**Searching crystals that contain caesium for a chosen minimum direct gap**

Which of 11 crystals that contain caesium has a minimum direct gap of 1.76 eV, within 0.30 eV? We calculate the minimum direct gap with optB88-vdW in VASP, one candidate at a time. Before these calculations, the structures had been relaxed with another method, PBEsol. For every candidate, the mean atomic mass is already known. It is given in the following table.

```
candidate,structure,mean atomic mass (u)
CsKPb2I6,P4/mmm,134.8
CsRbSnF6,P3m1,50.1
Cs2HfI3Cl3,R3m,103.5
CsRbTiF6,P3m1,42.2
CsRbHfF6,P3m1,56.8
Cs2Ge2I3Br3,Cm,103.1
CsRbZrF6,P3m1,47.1
Cs2GeI3Cl3,R3m,91.7
Cs2TeCl6,Fm-3m,67.3
CsNaSeO4,P-3m1,42.7
CsLiTe,P4/nmm,89.1
```

The choice of candidate is guided by earlier results for crystals that contain caesium, in which a higher mean atomic mass mostly came with a smaller minimum direct gap. We begin with Cs2GeI3Cl3. Its minimum direct gap comes out as 0.20 eV. That is too low. Moving to a lower mean atomic mass, we take Cs2TeCl6, whose mean atomic mass is 67.3 u. Its result is 2.83 eV. Since the result is above the target, we look for a higher mean atomic mass. CsLiTe, at 89.1 u, gives 2.30 eV. After three runs, the search ends without a match. From the results so far and the rule that guided the search, the crystal we are looking for should have a mean atomic mass between 89.1 u and 91.7 u. However, none of the untried candidates falls in that range. The closest result was that of CsLiTe, at 2.30 eV.